It is asked at which share of Li replaced by Ga the distance to the site's neighbours of Li3NbS4 (P-43m) reaches 2.6249 Å, within 0.0090 Å. The question is answered by calculations with vdW-DF-cx in SIESTA 5.4.2. The settings open to calculation are restricted to 0, 4.17, 8.33 and 16.67 %.

The starting point is 0 %, for which 2.5170 Å is found. A value that is too low was obtained in the first run, which used the end point of the range of settings. The remaining settings all lie on one side of it, and 8.33 % is taken next. It gives 2.6277 Å. This is within the tolerance, and the search ends. Interpolated between the runs, the setting for exactly 2.6249 Å is about 8.12 %.